The aim is a band gap of 0.28 eV for GeSnSe4 (single layer), within 0.01 eV. The share of Se replaced by S required is searched for with PBE in Quantum ESPRESSO. Relaxation of the structures had been carried out beforehand with PBEsol. Calculations are available for 0, 25, 62.5, 87.5 and 100 % only.

A first run at 0 % gives 0.26 eV.

The first run was made at the extreme setting and gave a value that is too low, so only settings on one side remain. The next run, at 25 %, gives 0.28 eV. This result lies within the tolerance, so no further runs are made.